# A search of crystals that contain zinc for a given formation energy

Among 11 crystals that contain zinc, which has a formation energy of -0.776 eV/atom, within 0.030 eV/atom? We calculate the formation energy for one candidate after another with PBEsol in GPAW.

Each candidate's mean atomic mass, known in advance, is given below.

```json
[
  {"candidate": "Ca2ZnAs2", "structure": "I4/mmm", "mean atomic mass (u)": 59.08},
  {"candidate": "Mg3Zn3Se2S4", "structure": "R3", "mean atomic mass (u)": 46.27},
  {"candidate": "Zn3CdTe2Se2", "structure": "Cmm2", "mean atomic mass (u)": 90.21},
  {"candidate": "CaZnAsI", "structure": "Pmm2", "mean atomic mass (u)": 76.82},
  {"candidate": "Li4ZnGa3Ag8", "structure": "Pm-3m", "mean atomic mass (u)": 72.83},
  {"candidate": "ScZn5", "structure": "P6/mmm", "mean atomic mass (u)": 61.98},
  {"candidate": "ZnFeTe2", "structure": "Pmmm", "mean atomic mass (u)": 94.11},
  {"candidate": "Zn2Cd2TeS3", "structure": "P3m1", "mean atomic mass (u)": 72.42},
  {"candidate": "Mg2Zn3HgTe6", "structure": "P3m1", "mean atomic mass (u)": 100.91},
  {"candidate": "MgZn2Se3", "structure": "P3m1", "mean atomic mass (u)": 65.33},
  {"candidate": "ZnCu2Hg", "structure": "Pmmm", "mean atomic mass (u)": 98.27}
]
```

Among crystals that contain zinc, a higher mean atomic mass mostly goes with a higher formation energy, according to earlier results. The search uses this rule.

The first run concerns Mg3Zn3Se2S4 and gives -1.061 eV/atom. The result is below target, so a higher mean atomic mass is called for. Ca2ZnAs2 has 59.08 u and comes out at -0.786 eV/atom. This is the required crystal. The search took two runs.